### The pressure at which TiWN2 (R-3m) reaches a given Fermi velocity

Target: a Fermi velocity of 6.147 ×10⁵ m/s for TiWN2 (R-3m), within 0.006 ×10⁵ m/s. Variable: pressure. Method: PBE in CP2K. A relaxation with PBEsol preceded these calculations. Runs can be made only at 0, 1.5, 3 and 6 GPa. Settings in between cannot be run.

The first run is at 0 GPa. It gives 6.112 ×10⁵ m/s.
The first run used a setting at one end of the range. Its result was too low. Only settings on one side remain. The next run uses 3 GPa and gives 6.175 ×10⁵ m/s.
A straight line through the last two runs reaches the target at about 1.7 GPa. The nearest available setting is 1.5 GPa. It gives 6.146 ×10⁵ m/s.
The result is close enough to the target 6.147 ×10⁵ m/s. No further run is needed.

For reference, all runs are shown below in order of execution.

| pressure (GPa) | mean Fermi velocity (×10⁵ m/s) |
|---|---|
| 0 | 6.112 |
| 3 | 6.175 |
| 1.5 | 6.146 |